We sought which of 15 crystals that contain tellurium has a minimum direct gap of 4.876 eV, within 0.100 eV, calculating the minimum direct gap one candidate at a time with B3LYP in VASP 6.6.1. The crystal structures used in these calculations had previously been relaxed at the PBEsol level.

The previously known mean atomic masses of the candidates are collected in the following table.

| candidate | structure | mean atomic mass (u) |
|---|---|---|
| MgZnTe2 | P-4m2 | 86 |
| Hg3Te2Se | I-4m2 | 156 |
| MoTeO6 | P2_1/m | 40 |
| CdHg2Te2Se | P3m1 | 141 |
| Mg2Zn2Te3Se | Pm | 80 |
| LiIn3Sb2Te2 | P-4m2 | 106 |
| GeSnTeSe | R3m | 99 |
| CuTeCN | R3m | 54 |
| BeTeO4 | I-4 | 33 |
| Ca3TeC | Pm-3m | 52 |
| ZnTe | wurtzite | 96 |
| GeSnTe2 | R-3m | 112 |
| ZnCdTe2 | P-4m2 | 108 |
| HfTeF2 | P4/mmm | 86 |
| BeHg2Te3 | P3m1 | 132 |

Earlier results for crystals that contain tellurium show that those with a higher mean atomic mass mostly have a smaller minimum direct gap. This guides the choice among the candidates.

A first calculation for CdHg2Te2Se gives 0.514 eV. The value lies below the target, and the next candidate, BeTeO4, has a lower mean atomic mass of 33 u. It yields 4.885 eV. As this value agrees with 4.876 eV within the tolerance, this is the crystal sought, and the search ends here.